Using r2SCAN in VASP, we look for the biaxial strain in the (001) plane that brings the minimum direct gap of SiGe3O8 (P2) to 3.57 eV, with a tolerance of 0.02 eV. The available settings are limited to -1, -0.5, 0, +0.5 and +1 %.

Our first try is at 0 %, which gives 3.42 eV. Since the value is too low and one run shows no direction, we add a run at +1 %. It comes out at 3.26 eV. From a straight line through the previous two runs, the estimate is about -0.94 %. The next run is at -1 %, as near to it as we can get, giving 3.57 eV. That is within the tolerance, so the search ends here.